A target volume per atom among crystals that contain molybdenum

We seek a crystal among 11 crystals that contain molybdenum with a volume per atom of 14.753 Å³, within 0.200 Å³. The volume per atom is computed for one candidate at a time. The calculations use MACE-MPA-0 in MACE 0.3.16.

We already know the mean atomic mass of every candidate. The table lists these values.

```
candidate    structure  mean atomic mass (u)
CoCuMo6           Pm-3                 87.27
TiNb2Co7Mo3        R3m                 71.85
WMo6C7           P-6m2                 60.26
Hf3Ti2MoN6          Pm                 67.60
MnMoGe2           P2_1                 74.04
Ti2Mo2CN         I-4m2                 52.28
NbWMoSi6          Imm2                 60.13
ZrMoN             P3m1                 67.06
RuMo2N3         Cmc2_1                 55.83
Mo6SiAs           Pm-3                 84.84
NbMoCN             R3m                 53.72
```

We limit the rule to crystals that contain molybdenum. For these, earlier results show that a higher mean atomic mass mostly means a larger volume per atom. The next candidate is chosen accordingly. The first candidate is Ti2Mo2CN. Its volume per atom comes out as 13.065 Å³. The value is too low. We choose WMo6C7, whose mean atomic mass is higher, at 60.26 u. It returns 10.272 Å³. WMo6C7 did not behave as expected. Its value moved away from the target. The mean atomic mass alone does not decide the result. We continue. Since the result is too low, the next candidate has a higher mean atomic mass. CoCuMo6 (87.27 u) gives 14.926 Å³. This crystal is the one we were looking for. The search ends.